The target is a maximum zone-centre phonon frequency without LO shift of 397.00 cm⁻¹ for FeSeS (Pmn2_1), with a tolerance of 3.00 cm⁻¹. The biaxial strain in the (100) plane is varied, and each setting is calculated with PBEsol in GPAW. Only the values -2.4, -1.2, 0, +1.2 and +2.4 % can be sampled in the calculations.

The first run, at 0 %, gives 413.46 cm⁻¹. The value is too high. With one run, the direction is not yet known. A second run at -2.4 % gives 449.91 cm⁻¹.

A linear estimate from the last two runs puts the target near +1.1 %. The closest setting is +1.2 %. It gives 396.52 cm⁻¹. With 396.52 cm⁻¹ at +1.2 %, the target of 397.00 cm⁻¹ is met. In total, three runs were made.

The table below lists all runs in the order in which they were made.

```
strain (%)  max. phonon at Γ, no LO shift (cm⁻¹)
0                                         413.46
-2.4                                      449.91
1.2                                       396.52
```